# Finding the biaxial strain in the (0001) plane that gives Ni5Ru3Si2Ge2 (P3m1) a target volume per atom

At what biaxial strain in the (0001) plane does the volume per atom of Ni5Ru3Si2Ge2 (P3m1) come to 11.784 Å³, within 0.020 Å³? To find out, we ran PBEsol calculations in VASP at several settings. Runs are only possible at the following settings: -0.8, 0, +0.8 and +1.6 %.

Starting from 0 %, the result is 11.895 Å³.

Our current value is too high. Physics points the way here: stretching a crystal usually gives it more volume. Following that, we moved to −0.8 % and obtained 11.797 Å³. This lies within the tolerance of the target, so the search ends here, after two runs.